A bulk modulus of 63.06 GPa, within 5.00 GPa, is the target. The 11 candidates are crystals of space group Cmmm that contain aluminium, and each is calculated individually with PET-OMat-S in UPET 0.3.1.

The candidates are listed below together with their mean nearest-neighbour distance. Each value is taken from earlier calculations.

```
candidate,mean nearest-neighbour distance (Å)
AlCo2Mo,2.5557
Al3Rh5,2.5807
Al6CuPt3Ir2,2.6455
TaAl2,2.7409
CaLaAl8,2.7581
Al3FeNi4,2.4785
Al5Co2Ni3,2.4773
AlMo,2.6997
Zr2AlInN4,2.1963
Al4SbAs2P,2.6050
AlInFe4B4,2.0339
```

Earlier results for crystals of space group Cmmm that contain aluminium show that those with a larger mean nearest-neighbour distance mostly have a lower bulk modulus. This guides the choice of candidates.

1. Zr2AlInN4 is calculated first. The result is 189.35 GPa.
2. The result is above the target. The next candidate, CaLaAl8, has a larger mean nearest-neighbour distance of 2.7581 Å and gives 61.96 GPa.

The result meets the target of 63.06 GPa within the tolerance. This crystal is the one sought, and the search ends after two runs.